This entry determines the pressure at which the mean nearest-neighbour distance of AlFePtRh (Pmmm) reaches 2.612 Å, within 0.001 Å, using PBEsol calculations in VASP. Of all possible settings, only 0, 1.5, 3 and 4.5 GPa are covered by calculations.

Starting at 3 GPa yields 2.606 Å. Given that pressure usually brings the atoms closer together, and that the present result is too low, the search continues with 1.5 GPa. The value there is 2.612 Å. The search is complete after two runs, since the result lies within the tolerance.